Searching crystals that contain tin for a given longitudinal speed of sound

Task: among 8 crystals that contain tin, identify one whose longitudinal speed of sound is 6.91 km/s to within 0.10 km/s. The longitudinal speed of sound is obtained with MACE-MPA-0 calculations in MACE 0.3.16, one crystal at a time. The candidates and their mean nearest-neighbour distances, as found in earlier calculations, are given in the table.

```
candidate     structure  mean nearest-neighbour distance (Å)
YMn6SiGe2Sn3      P-6m2                               2.6409
Ge4Sn3C3             Cm                               2.1872
Mg2Zn2SiSnO8       Imm2                               1.8961
Si10GeSn             Pm                               2.3912
CuPdSnBi           P3m1                               2.6987
InCuSnO4           Imma                               2.0749
Ge3Sn2Te5          C2/m                               3.0411
HfAl2SnO6        P4/mmm                               1.9952
```

We are guided by earlier results for crystals that contain tin: where the mean nearest-neighbour distance is larger, the longitudinal speed of sound is mostly lower.

1. The calculation for CuPdSnBi, taken first, gives 3.25 km/s.
2. Since the value falls short of the target, we choose a smaller mean nearest-neighbour distance: Mg2Zn2SiSnO8 (1.8961 Å), which gives 6.88 km/s.

This is the crystal we were looking for, so the search ends here.